Which of these 8 crystals of space group Fd-3m comes to a density of 5.6 g/cm³, within 0.2 g/cm³? Each is calculated in turn with SevenNet-0 using SevenNet.

The mean atomic mass of each candidate is already known and listed below.

```
candidate  mean atomic mass (u)
NaTe2O6                    41.6
Hf2Sb2O7                   64.8
MgMnSe2                    59.3
Pb2As2O7                   61.5
Ti2C                       35.9
GeO2                       34.9
Pd                        106.4
LiAl                       17.0
```

Among crystals of space group Fd-3m, a higher mean atomic mass has mostly gone with a higher density in earlier results, and the search uses this.

The calculation for Pd, the first candidate, gives 11.2 g/cm³.

To lower the result, we choose MgMnSe2, whose mean atomic mass of 59.3 u is lower. The calculation gives 4.7 g/cm³.

Based on a straight line through the last two values, the target lies at a mean atomic mass of approximately 65.8 u. The closest candidate not yet calculated is Hf2Sb2O7, at 64.8 u, and its result is 7.9 g/cm³.

A straight line through the last two results puts the target at a mean atomic mass of about 60.8 u. Of the remaining candidates, Pb2As2O7 comes nearest, with 61.5 u, and it gives 7.8 g/cm³.

No crystal meeting the condition was found in four runs. Taken together with the guiding rule, the results narrow the wanted mean atomic mass to the interval between 59.3 u and 61.5 u. The untried candidates all lie outside it, so the search ends. The closest value obtained was 4.7 g/cm³, for MgMnSe2.